The workflow varies the pressure for MgSe (wurtzite). It stops when the calculated lattice thermal conductivity at 300 K is within 1 W/(m K) of 10 W/(m K). All runs use PBEsol in VASP. Runs are possible only at the following settings: 0, 1.5, 3, 4.5 and 6 GPa.

A first calculation is made at 4.5 GPa. It returns 7 W/(m K). The target is higher than this result. A second point is needed to find the direction. At 3 GPa, the value is 10 W/(m K). With 10 W/(m K), the run at 3 GPa satisfies the target. No further runs are needed. The search used two runs.